**Target density for NbV3O8 (C2/m): search over biaxial strain in the (010) plane**

For NbV3O8 (C2/m), we look for the biaxial strain in the (010) plane at which the density equals 5.07 g/cm³ to within 0.01 g/cm³. Each run uses PBEsol in VASP. The available runs cover -1.5, -0.75, 0, +0.75 and +1.5 % and no other settings.

The search begins at +0.75 %, which gives 5.02 g/cm³. Setting −0.75 % is tried next and gives 5.11 g/cm³. The choice follows from the last result being too low, since stretching a crystal usually lowers its density. A straight line through the last two runs reaches the target at about −0.08 %. The nearest available setting is 0 %, which gives 5.07 g/cm³. This is within the tolerance, so the search stops here.

All runs so far are collected below in the order they were carried out.

```
strain (%)  density (g/cm³)
0.75                   5.02
−0.75                  5.11
0                      5.07
```